# Finding the biaxial strain in the (100) plane that gives SiGe (Pmma) a chosen minimum optical phonon frequency

At what biaxial strain in the (100) plane does the minimum optical phonon frequency of SiGe (Pmma) come to 92.7 cm⁻¹, give or take 0.5 cm⁻¹? This search answers the question with PBE calculations run in VASP 6.6.1. Runs are available at -3, -2, -1 and 0 % and at no other settings.

The first run, at 0 %, gives 98.5 cm⁻¹. With the first run at a limit of the range and its value too high, the remaining choices all lie on one side. The run at -2 % yields 92.5 cm⁻¹. That is within the tolerance, and the search stops here, after two runs in total.